I search for the biaxial strain in the (111) plane at which the minimum direct gap of CdTe (zinc blende) comes to 0.63 eV, accepting a deviation of 0.02 eV. Each run is an LDA calculation in CP2K 2026.2. For the calculations, I am limited to 0, +0.75, +1.5 and +2.25 %.

A first run at 0 % yields 0.68 eV. Starting from the extreme setting gave a value that is too high, so I move inward to +1.5 %. The result is 0.54 eV. I draw a straight line through the last two results. It meets the target near +0.54 %, so I run at +0.75 %, the closest setting, and get 0.60 eV. No setting meets the tolerance. 0 % and +0.75 % are neighbours and bracket the target of 0.63 eV, yet both miss it. I take +0.75 % as the closest, with 0.60 eV, and note that linear interpolation puts the target at about +0.47 %.